We want to find the thickness of a film with (11-20) faces that brings the electron affinity of AlN (P6_3/mmc) to 2.54 eV, give or take 0.02 eV, using PBEsol in VASP. Runs can be done at 6.6, 9.9, 13.2 and 16.5 Å, but not at any setting in between or beyond.

The first run, at 6.6 Å, gives 2.88 eV. Starting at one end of the range gave a value above what we want. From here the search can only go one way, so we try 13.2 Å. The result is 2.58 eV. That moved in the right direction without getting there, so we go on to 16.5 Å and get 2.54 eV. That meets the target of 2.54 eV. The search is complete after three runs.